## Pressure needed for a given lattice parameter a in Rh (fcc)

At what pressure is the lattice parameter a of Rh (fcc) equal to 3.815 Å, within 0.002 Å? PET-OMat-S calculations in UPET give the answer. Runs are possible only at the following settings: 0, 3, 6 and 9 GPa.

At 0 GPa the result is 3.830 Å.

The current value is too high. It is known that pressure usually shortens the lattice parameters. This points to 6 GPa, and the run there gives 3.800 Å.

By a straight line through the last two points, the target lies at about 3.0 GPa. 3 GPa is the nearest setting and gives 3.814 Å.

This meets the target of 3.815 Å within the tolerance, and the search ends after three runs.